# Tuning the volume per atom of TaNb2W3C5 (Cm) through the biaxial strain in the (010) plane

The aim is to find the biaxial strain in the (010) plane at which the volume per atom of TaNb2W3C5 (Cm) reaches 11.35 Å³ within 0.03 Å³. Each run uses r2SCAN in VASP 6.6.1. Only the settings -2, -1, 0, +1 and +2 % are available for calculation.

At 0 %, the first run yields 11.66 Å³.

The last result was too high. The relevant physical fact is that stretching a crystal usually gives it more volume. Accordingly, -2 % was chosen next. This run gave 11.37 Å³.

This result matches the target of 11.35 Å³ within the tolerance. The search ends here, after two runs.